Task: find which of 10 point defects in crystals that contain phosphorus has a change in volume per atom of 2.596 %, within 0.200 %. The change in volume per atom is calculated for one candidate at a time, with SevenNet-l3i5 in SevenNet.

The candidates and their distance to the site's neighbours, as found in earlier calculations, are as follows.

```
candidate,crystal structure,defect,mean distance to neighbours (Å)
AlInAsP,R3m,"Hg-doped, cell of 28 atoms",2.58
SiP2,Pa-3,"Ge-doped, cell of 24 atoms",2.51
GaInAsP,Cm,25% Te,2.74
BaMg2P2O8,R-3,12.5% As,1.72
Al5InP6,P3m1,4.17% C,2.05
Al2SbP,P-4m2,"Si-doped, cell of 32 atoms",2.49
Al2GaAsP2,P3m1,"Zn-doped, cell of 24 atoms",2.43
Al2AsP,P-4m2,"O-doped, cell of 32 atoms",1.99
BP,wurtzite,"Cl-doped, cell of 72 atoms",2.13
Ga2In2Sb3P,R3m,12.5% Pb,2.89
```

For point defects in crystals that contain phosphorus, earlier results show a trend: those with a larger distance to the site's neighbours mostly have a larger change in volume per atom. The search uses this.

The first run is on BaMg2P2O8 with 12.5% As. It gives 1.048 %.

Too low. We choose O-doped Al2AsP, with a larger distance to the site's neighbours of 1.99 Å. It gives -3.360 %.

O-doped Al2AsP went the wrong way. So the distance to the site's neighbours is not all that counts. We go on. Since the result is below the target, a crystal with a larger distance to the site's neighbours is chosen next. This is Ga2In2Sb3P with 12.5% Pb, whose distance to the site's neighbours is 2.89 Å, and its result is 2.524 %.

This crystal fits the target 2.596 %. The search ends here, after three runs.